Finding the strain along [11-20] under uniaxial stress that gives MgPtO2 (R-3m) its target volume per atom

The question for MgPtO2 (R-3m) is at which strain along [11-20] under uniaxial stress its volume per atom reaches 11.73 Å³, within 0.01 Å³. We answer it with PBE calculations in VASP 6.6.1. We can run the calculations at 0, +1, +2 and +3 % and at no other settings.

We start at 0 % and get 11.65 Å³. So far the result is too low. We know that stretching a crystal usually gives it more volume, so that points to +1 % as the next setting. It gives 11.70 Å³.

A linear estimate from the last two points puts the target near +1.6 %, so we run the closest setting, +2 %, and get 11.75 Å³. Neither +1 % nor +2 % gets within the tolerance, although the target of 11.73 Å³ lies between their results. The closer of the two is +2 % (11.75 Å³). Drawing a straight line between them, the target would be reached at roughly +1.6 %.